Using PET-OMat-S in UPET 0.3.1, I searched for the pressure that gives Ga3In2As3P2 (Imm2) a lattice parameter c of 28.7330 Å, within 0.0300 Å. Runs were possible only at 0, 1, 2 and 4 GPa, so the answer is limited to these settings.

I start at 0 GPa, which gives 29.2918 Å. Because pressure usually shortens the lattice parameters and the current value is too high, the next setting to try is 1 GPa. It gives 29.1414 Å. A linear estimate gives about 3.7 GPa. The nearest setting to that is 4 GPa, where the result is 28.7367 Å. It meets the target of 28.7330 Å within the tolerance, so I made no further runs.